Using PBEsol in Quantum ESPRESSO, the density of ZrHfN (Cmmm) is calculated at several values of the pressure until it comes to 10.402 g/cm³, within 0.040 g/cm³. The calculations are limited to 0, 4, 8 and 16 GPa, and no other settings are possible.

At 0 GPa the result is 10.199 g/cm³.
Current value: too low. Because pressure raises the density, the search moves toward 8 GPa. Result: 10.586 g/cm³.
The linear estimate from the last two runs is about 4.2 GPa. The nearest setting that can be used is 4 GPa. It gives 10.397 g/cm³.
This is within the tolerance, so the search stops here.